**Screening crystals that contain tantalum for a chosen transverse speed of sound**

Here is a search problem. Which of these 16 crystals that contain tantalum has a transverse speed of sound of 2.654 km/s to within 0.080 km/s? We answer it with VASP 6.6.1 at the PBEsol level, one candidate after another. For each candidate, the mean nearest-neighbour distance is known from earlier calculations and is shown in the table.

\begin{tabular}{lr}
\hline
candidate & mean nearest-neighbour distance (Å) \\
\hline
TaNbW2 (P4mm) & 2.759 \\
Ta2Mo (P-3m1) & 2.753 \\
TaNb (P4/nmm) & 2.831 \\
TaNbAg2O6 (R-3) & 2.063 \\
Ta3Ru2W (P4/mmm) & 2.722 \\
TaNbAg2 (P4/mmm) & 2.768 \\
TaWSi2Ge2 (P4/mmm) & 2.647 \\
TiTaRu2 (P4/mmm) & 2.658 \\
Ta2VCN2 (P3m1) & 2.158 \\
TaPd3 (Cu3Au type) & 2.769 \\
ScTaFe2 (Heusler) & 2.622 \\
TaCu2 (P6/mmm) & 2.490 \\
TaRhRu2 (P4/mmm) & 2.714 \\
TaNbRu2Sb2 (P-4m2) & 2.651 \\
TaVMoP3 (P3m1) & 2.419 \\
Ta3Sb (Pm-3n) & 2.698 \\
\hline
\end{tabular}

For crystals that contain tantalum, earlier results show the mean nearest-neighbour distance and the transverse speed of sound mostly moving in opposite directions, so a larger mean nearest-neighbour distance suggests a lower transverse speed of sound. That guides our choice.

The first candidate is ScTaFe2. Its transverse speed of sound comes out as 2.981 km/s.

Too high a result points to a larger mean nearest-neighbour distance, and Ta3Ru2W, at 2.722 Å, is calculated next, yielding 2.405 km/s.

Using a linear estimate through the last two points, we aim for a mean nearest-neighbour distance of about 2.679 Å. That leads us to Ta3Sb, with 2.698 Å, and the result is 2.447 km/s.

Since the result is too low, TaWSi2Ge2 comes next. Its mean nearest-neighbour distance of 2.647 Å is smaller. The calculation gives 3.800 km/s.

That's above the target. Next is TiTaRu2, whose mean nearest-neighbour distance is larger at 2.658 Å, and it gives 2.554 km/s.

Being below the target, the result points to a smaller mean nearest-neighbour distance. For TaNbRu2Sb2 (mean nearest-neighbour distance 2.651 Å), the calculation gave 2.659 km/s.

So this crystal is the one we were looking for.